Choosing pressure to set the volume per atom of ReMo3Te4S4 (Pm)

At which pressure does the volume per atom of ReMo3Te4S4 (Pm) reach 21.06 Å³, within 0.04 Å³? I answer this with r2SCAN+D3(BJ) calculations in VASP 6.6.1. The settings I can compute are limited to 0, 0.5, 1 and 2 GPa.

At 1 GPa, the result is 20.85 Å³. So far the result is too low. Because pressure lowers the volume per atom, the next run used 0 GPa. It gives 21.31 Å³. Fitting a straight line to the last two runs, I expect the target near 0.54 GPa. The run at 0.5 GPa, the nearest option, gives 21.07 Å³. This meets the target within the tolerance, which ends the search after three runs.

I summarise all of these runs in the following table, in the order made.

| pressure (GPa) | volume per atom (Å³) |
|---|---|
| 1 | 20.85 |
| 0 | 21.31 |
| 0.5 | 21.07 |